Tuning the density of ZnCdW2O8 (P2) by biaxial strain in the (100) plane

We looked for the biaxial strain in the (100) plane at which the density of ZnCdW2O8 (P2) comes to 7.619 g/cm³, allowing a tolerance of 0.009 g/cm³. Each run used PBE in SIESTA 5.4.2. Calculations are available only at the following settings: -0.8, 0, +0.8 and +1.6 %.

The first run, at 0 %, gives 7.549 g/cm³.
The value so far is too low. Since stretching a crystal usually lowers its density, the next setting to try is -0.8 %, which gives 7.619 g/cm³.
That meets the target within the tolerance, which ends the search after two runs.